**Finding the share of Te replaced by S that gives HgTe (zinc blende) a set bulk modulus**

Question: at which share of Te replaced by S does the bulk modulus of HgTe (zinc blende) reach 49 GPa, within 1 GPa? Answered with PBEsol calculations in VASP. Runs are limited to 0, 25, 50, 75 and 100 %.

The first run, at 25 %, gives 45 GPa. The value is below the target, and the direction is not yet known. Second run at 75 % gives 54 GPa. On a straight line through the last two runs, the target falls at about 47 %. The run at 50 %, closest to that, gives 49 GPa. That lies close enough to the target of 49 GPa, and the search stops here after three runs.